### Adjustment of biaxial strain in the (10-10) plane to reach the required volume per atom of Ti3Nb2Al3 (P6_3/mcm)

Target: a volume per atom of 17.274 Å³ for Ti3Nb2Al3 (P6_3/mcm), tolerance 0.030 Å³. Variable: biaxial strain in the (10-10) plane. Calculations: PET-MAD-S 1.6 in UPET. Only the settings -1.5, -0.75, 0, +0.75 and +1.5 % can be run.

At 0 %, the first result is 17.432 Å³. Status: too high. Because stretching a crystal usually gives it more volume, the search moves to -0.75 %, which yields 17.260 Å³. The target of 17.274 Å³ is met within tolerance, and the search stops here.